Using VASP at the rVV10 level, we calculate the minimum direct gap of 11 crystals that contain sulfur one at a time until a value of 0.394 eV, within 0.040 eV, is found. Structural relaxation was carried out beforehand at the PBE+D3(BJ) level.

Known values of the mean atomic mass for all candidates are summarised as follows.

```
candidate         mean atomic mass (u)
WMoSe2S2 (Cm)                    83.64
Hf2SeS3 (Cm)                     88.69
GaInSeS (P6_3mc)                 73.89
ZrHf3S8 (C2/m)                   73.60
In2SeS (P-3m1)                   85.17
GaS (P6_3mc)                     50.89
BiSb3Te3S3 (R3m)                105.32
Hf3SeS5 (Cm)                     86.08
W2MoS6 (Cm)                      72.89
WSeS (P-6m2)                     98.29
ZnAl2S4 (R3m)                    35.37
```

Previous results for crystals that contain sulfur reveal an inverse correlation: those with a higher mean atomic mass mostly exhibit a smaller minimum direct gap. This informs the order of evaluation. The initial calculation, for BiSb3Te3S3, returns a minimum direct gap of 0.343 eV. The result is below the target, so WSeS, with a lower mean atomic mass of 98.29 u, is calculated next and gives 0.412 eV. The target is reproduced within the tolerance, and this crystal is accordingly selected.